Which of 11 crystals of two elements has a density of 5.322 g/cm³, within 0.200 g/cm³? The density is calculated for one candidate at a time with LDA in GPAW.

For all candidates, the mean atomic mass is available in advance, as follows.

| candidate | structure | mean atomic mass (u) |
|---|---|---|
| TlS | I4/mcm | 118.22 |
| Ge3Sn | P3m1 | 84.15 |
| Ge3C | P-4m2 | 57.48 |
| Mg4Sc | I4/m | 28.44 |
| GePb | zinc blende | 139.91 |
| SiO2 | Fd-3m | 20.03 |
| Si2Sn | P-3m1 | 58.29 |
| AlSb | Pa-3 | 74.37 |
| Mg3As2 | C2/m | 44.55 |
| Ti4O | Pm-3m | 41.49 |
| AgMo | P4/nmm | 101.91 |

Previous calculations on crystals of two elements show that a higher density is mostly found together with a higher mean atomic mass. The next candidate is chosen with this in mind.

The first result, for SiO2, is 1.949 g/cm³. The value lies below the target. Moving to a higher mean atomic mass, the next choice is AlSb (mean atomic mass: 74.37 u), with the result 4.801 g/cm³. A straight line through the last two results puts the target at a mean atomic mass of about 84.30 u. Of the remaining candidates, Ge3Sn comes closest (84.15 u), and it gives 5.613 g/cm³. The search ends without a match. Based on the results so far and the rule guiding the search, the wanted crystal should have a mean atomic mass between 74.37 u and 84.15 u, yet none of the untried candidates falls in that range. The closest result was that of Ge3Sn, at 5.613 g/cm³.